### Identifying a crystal of specified Debye temperature among crystals of four elements

Which of 10 crystals of four elements has a Debye temperature of 188.6 K, to within 10.0 K? To answer this, candidates are calculated one after another with PBE in the unnamed code.

The candidates are listed below together with their mean atomic mass, which is known beforehand.

```
candidate    structure  mean atomic mass (u)
BaMnBiSb        I4/mmm                 130.8
La2ScAlO6           R3                  44.6
TaAlPb2O6        Fm-3m                  71.8
CaTiTeO2          P3m1                  49.5
KHf2AlO6         Fm-3m                  51.9
AlGaAsP     I2_12_12_1                  50.7
Al6As3P2N         P31m                  38.6
Si4Ge4SnC         Imm2                  53.4
ZnSnPF          P4/mmm                  58.5
In2CuAg4Pd        Pmm2                 103.9
```

In earlier results for crystals of four elements, the crystals with a higher mean atomic mass mostly have a lower Debye temperature. The search makes use of this.

For Al6As3P2N, the first candidate, the Debye temperature comes out as 463.7 K.

The value is above the target. A higher mean atomic mass is therefore sought, and In2CuAg4Pd (103.9 u) is calculated next, giving 195.2 K.

Accordingly, this is the crystal sought, and the search is concluded.